We search among 9 crystals of space group C2/m that contain oxygen for a crystal with a minimum direct gap of 0.482 eV, within 0.100 eV. We calculate the minimum direct gap for one candidate at a time with PBEsol in Quantum ESPRESSO. Before computing these values, we optimize the structures with PBE.

The following table gives the known mean atomic mass of each candidate.

| candidate | mean atomic mass (u) |
|---|---|
| SiGe3O8 | 31 |
| Mg3ZnO4 | 25 |
| Sr4ScNbO8 | 44 |
| Zn2As2O7 | 36 |
| ScAlO3 | 24 |
| GeSn3O8 | 46 |
| Zn2P2O7 | 28 |
| LiNbO3 | 30 |
| ZnSnO3 | 46 |

The choice of candidates follows a trend seen in earlier results for crystals of space group C2/m that contain oxygen. In these, a higher mean atomic mass usually comes with a smaller minimum direct gap.

We start with SiGe3O8 and obtain a minimum direct gap of 1.868 eV. This is too high, so we turn to a crystal with a higher mean atomic mass: Zn2As2O7, with a mean atomic mass of 36 u, gives 2.113 eV. Zn2As2O7 departs from the expected trend and moves the value away from the target. Other factors than the mean atomic mass play a role, and the search continues. Since the result is too high, the next candidate has a higher mean atomic mass. GeSn3O8 (46 u) gives 0.549 eV. The value matches the target of 0.482 eV within the tolerance, so this crystal ends the search after three runs.